# Finding a chosen exciton binding energy among crystals of two elements

Target: an exciton binding energy of 1.050 eV, within 0.040 eV, for one of 11 crystals of two elements. Calculations are done one at a time with G0W0+BSE in VASP 6.6.1. The crystal structures were relaxed beforehand with HSE06.

The table below gives the refractive index at 589 nm with excitons of the candidates as found in earlier calculations.

```
candidate        refractive index at 589 nm, with excitons
Y2O3 (P-3m1)                                           2.0
TiO2 (P6_3/mmc)                                        1.8
SiO2 (I-42d)                                           1.5
Ta2O5 (C2/c)                                           2.4
Ta2O5 (C2/m)                                           2.0
GeO2 (P4_12_12)                                        1.6
GeO2 (I-42d)                                           1.7
ZrO2 (rutile)                                          2.2
TiO2 (Pnma)                                            2.5
SiO2 (P6_3/mmc)                                        1.5
GeS2 (P4_12_12)                                        2.5
```

For crystals of two elements, earlier results link a higher refractive index at 589 nm with excitons with a smaller exciton binding energy in most cases. Candidates are picked with this in mind.

Starting with GeS2, the exciton binding energy comes out at 0.463 eV. The result is below target. Next comes Y2O3, whose refractive index at 589 nm with excitons is lower at 2.0, and it gives 0.680 eV. To bring the value up, GeO2 (P4_12_12) is chosen (refractive index at 589 nm with excitons 1.6, lower). Result: 1.109 eV. A straight line through the last two results puts the target at a refractive index at 589 nm with excitons of about 1.7. Nearest among those left is GeO2 (I-42d) (1.7), which gives 1.212 eV. For GeO2 (I-42d) the value went the wrong way. The refractive index at 589 nm with excitons alone does not decide the outcome. Since the value is too high, a crystal with a higher refractive index at 589 nm with excitons is chosen next. This is TiO2 (P6_3/mmc), with 1.8, and it gives 1.073 eV. This is the crystal that was looked for, so the search stops here.